To establish the pressure that gives NbAs (I4_1md) a density of 8.26 g/cm³, within 0.02 g/cm³, a series of PBE calculations is run in the unnamed plane-wave code. Calculations are available only at -2, -1, 0, 0.3, 1.5, 1.8, 3, 4.2, 5, 7.5, 9, 10, 18, 30, 45 and 60 GPa.

Starting at 0 GPa, the calculation gives 7.86 g/cm³. Because pressure raises the density, a value that is too low points to 9 GPa as the next setting. This run gives 8.27 g/cm³. With this result inside the tolerance, the search is complete after two runs. If interpolated between the runs, a value of exactly 8.26 g/cm³ is obtained at approximately 8.780 GPa.